We require the biaxial strain in the (0001) plane that brings the density of states near the Fermi level of Zr4Ge3Sn (P3m1) to 0.71 states/eV per atom (tolerance 0.01 states/eV per atom). Runs were made with FLEUR MaX-R8.1 at the PBE level. Relaxed structures from PBEsol served as the starting point for these calculations. Only the settings -1.2, 0, +1.2 and +2.4 % are available for calculation.

At +1.2 % the result is 0.67 states/eV per atom. The value is below the target. With only one point the direction is unknown, so we tried +2.4 %, which gives 0.71 states/eV per atom. This is within tolerance of the target, so the search ends after two runs.